We look for the biaxial strain in the (111) plane that brings the mean nearest-neighbour distance of Si3SnC4 (P-43m) to 1.9385 Å, to within 0.0006 Å, calculating with PBEsol in VASP. Only the settings -1, -0.5, 0, +0.5 and +1 % were available for the calculations.

Our first run is at −0.5 %, and it comes out at 1.9314 Å. The value so far is too low. Since stretching a crystal usually moves its atoms apart, the next setting should lie on the side that corrects this, so we try 0 %, which gives 1.9386 Å. Since the result now agrees with the target within the tolerance, no further runs are needed. To hit 1.9385 Å exactly, interpolation between the runs suggests about −0.007 %.